Using PBE in VASP 6.6.1, we look for the pressure at which MgB2 (P6/mmm) reaches a basal-plane product of resistivity and mean free path of 8.35 ×10⁻¹⁶ Ω m², allowing 0.01 ×10⁻¹⁶ Ω m² either way. Only a fixed set of settings is available for runs, namely 0, 3, 6 and 9 GPa.

Starting at 0 GPa, we get 8.45 ×10⁻¹⁶ Ω m². With the first run at one end of the range and its value too high, the remaining choices all lie on one side. Running 6 GPa gives 8.30 ×10⁻¹⁶ Ω m². Drawing a straight line through the last two results puts the target near 4.0 GPa. We run the closest setting, 3 GPa, and get 8.35 ×10⁻¹⁶ Ω m². This is close enough to the target of 8.35 ×10⁻¹⁶ Ω m², which ends the search after three runs.